The question is at what strain along [110] under uniaxial stress the uniaxial stress of AlSb (zinc blende) equals −2.402 GPa, give or take 0.200 GPa. Each run is a PBE+D3 calculation in VASP 6.6.1. Keep in mind that runs are restricted to -3, -1.5, +1.5 and +3 %.

The first run, at −1.5 %, gives −1.208 GPa. We are too high at the moment. Since more stretching needs more tensile stress, −3 % is the sensible next step. It comes out at −2.484 GPa.

Close enough to the target of −2.402 GPa. The search ends after two runs. An interpolation between the runs suggests that −2.402 GPa is hit exactly at about −2.90 %.